At which pressure does the density of Ti (hcp) come to 4.77 g/cm³, within 0.01 g/cm³? Calculations with AM05, carried out in SIESTA, are used to answer this. Runs are possible at 0, 1.5, 3 and 4.5 GPa, and at no intermediate or other setting.

The initial calculation at 3 GPa yields 4.83 g/cm³.

With the value too high, the choice of the next setting follows from physics: pressure raises the density. The run at 1.5 GPa gives 4.77 g/cm³.

This result is acceptable within the tolerance, which ends the search.